Search among films with (0001) faces that contain tin by work function

Among 12 films with (0001) faces that contain tin, the aim is a work function of 4.718 eV within 0.040 eV. Candidates are calculated one after another with PBE in VASP. The table below lists the mean nearest-neighbour distance of each candidate, taken from earlier calculations.

```
candidate,crystal structure,film,mean nearest-neighbour distance (Å)
Ti3Sn(0001),P6_3/mmc,4.8 Å,2.761
Mn3Sn(0001),P6_3/mmc,6.5 Å,2.700
HfSn2(0001),–,"13 Å, Sn at the surface",2.976
Li5Sn2(0001),R-3m,6.6 Å,2.717
Cu3Sn(0001),P6_3/mmc,4.3 Å,2.626
Cu6AuSn(0001),–,"9 Å, Au at the surface",2.624
Ni3Sn(0001),P6_3/mmc,8.5 Å,2.547
Hf5Ga4Sn6(0001),–,"13 Å, Ga at the surface",2.888
CrMo2Sn6(0001),–,"7 Å, Mo at the surface",2.826
Sn3N4(0001),P6_3/m,5.2 Å,2.030
CrW2Sn6(0001),–,"7 Å, W at the surface",2.822
CrSn2(0001),–,"7 Å, Cr at the surface",2.858
```

Among films with (0001) faces that contain tin, a larger mean nearest-neighbour distance has mostly gone with a smaller work function in earlier results, and the search uses this as a guide.

1. The search begins with HfSn2(0001), which gives 3.998 eV.
2. Since the result is too low, the next candidate has a smaller mean nearest-neighbour distance. Li5Sn2(0001), with 2.717 Å, gives 2.827 eV.
3. Contrary to the rule of thumb, the result for Li5Sn2(0001) is further from the target. The mean nearest-neighbour distance alone does not settle the matter, and the search proceeds. The next candidate, Sn3N4(0001), has a smaller mean nearest-neighbour distance (2.030 Å), as the last result was too low. It gives 5.678 eV.
4. Too high. Moving to a larger mean nearest-neighbour distance, the next choice is Ni3Sn(0001) (2.547 Å), which yields 4.727 eV.

That is close enough to 4.718 eV, so the search stops after four runs.